Looking through crystals of two elements for a given refractive index

I am looking for a crystal among 9 crystals of two elements whose refractive index is 1.5, within 0.1. Each candidate is calculated in turn with r2SCAN+D3(BJ) in the unnamed plane-wave code.

The band gap of each candidate is known from earlier calculations and is listed below.

| candidate | structure | band gap (eV) |
|---|---|---|
| GaN | wurtzite | 2.41 |
| K2S3 | Cmc2_1 | 1.60 |
| Cs2O | R-3m | 1.53 |
| CN | Pnnm | 4.16 |
| WS2 | R3m | 1.15 |
| SiO2 | P4_12_12 | 6.45 |
| CdCl2 | R-3m | 4.16 |
| NbCl5 | P2_1/c | 2.41 |
| BP | wurtzite | 1.13 |

The choice is guided by earlier results for crystals of two elements. In these, crystals with a larger band gap mostly have a lower refractive index.

The first candidate is CdCl2, and its refractive index comes out as 1.8. Since the value is too high, a larger band gap is needed. SiO2 has 6.45 eV and gives 1.5. With this, the crystal that meets the target of 1.5 is found, and the search ends.